Using PBEsol in Quantum ESPRESSO 7.5, the band gap of Cd3Te2Se (P3m1) is calculated at several values of the strain along [0001] under uniaxial stress until it comes to 0.368 eV, within 0.008 eV. The calculations are limited to -3.6, -2.4, -1.2 and 0 %, and no other settings are possible.

Run 1 is at 0 %. It gives 0.207 eV. Next run: -2.4 %, which gives 0.309 eV. It was chosen because the first run used a setting at one end of the range and gave too low a value, so all remaining candidates lie on one side.

From the last two results, a straight line meets the target at roughly -3.8 %. The run at -3.6 %, the closest available, gives 0.364 eV. This is within the tolerance, so the search stops here.